**Finding the pressure at which GaAs (wurtzite) has the wanted mean nearest-neighbour distance**

For GaAs (wurtzite), the task is to tune the pressure until the mean nearest-neighbour distance is 2.477 Å, within 0.001 Å. Each setting is calculated with PBE in VASP. We can run the calculation at 0, 0.5, 1 and 2 GPa, but not at settings between these values.

At 0 GPa, the starting point, the result is 2.485 Å. Our current value was too high. Physics helps here: pressure usually brings the atoms closer together. That fixes the side of the next setting, 0.5 GPa, and the run there gave 2.479 Å. Since the last step did not go far enough, the next setting is 2 GPa, further in the same direction, with a result of 2.461 Å. The target is now bracketed by 0.5 GPa and 2 GPa. A run at 1 GPa, in between, gives 2.472 Å. Settings 0.5 GPa and 1 GPa sit next to each other and their results enclose the target of 2.477 Å. Neither is close enough to count. The nearer one is 0.5 GPa, which gave 2.479 Å. Drawing a straight line between the two results, the target would be met at roughly 0.64 GPa.